The aim is to find the biaxial strain in the (001) plane that brings the strain normal to the plane of Ba3Ti2TaO9 (P4/mmm) to 1.5 %, within 0.2 %. We answer this with r2SCAN in VASP. The available settings are limited to -2, -1, +1 and +2 %.

A first run at +2 % gives a value of -1.4 %.

So far the result is too low. From physics, a crystal that is stretched in a plane usually gets thinner across it. This points to +1 %, and the run gives -0.7 %.

From a straight line through the two most recent runs, the target lies at roughly -2.1 %. At -2 %, the closest available setting, we find 1.6 %.

This lies within the tolerance of the target, and the search ends here.